# Matching a target surface energy of BaSe (rock salt) through adjustment of the thickness of a film with (110) faces

The aim is to determine the thickness of a film with (110) faces at which the surface energy of BaSe (rock salt) reaches 0.592 J/m² to within 0.002 J/m². The question is addressed through calculations with PBE in GPAW. Runs were possible at 4.7, 9.4, 14.1 and 18.9 Å only, and the discussion below is confined to these settings.

As a starting point, the calculation at 9.4 Å gives 0.569 J/m². This value is below the target, and a single run does not reveal in which direction the setting should change. A second calculation is therefore made at 14.1 Å, giving 0.588 J/m². The previous step brought the value closer to the target without reaching it. Continuing in the same direction, a run at 18.9 Å yields 0.592 J/m². This lies within the tolerance, and the search therefore ends after three runs.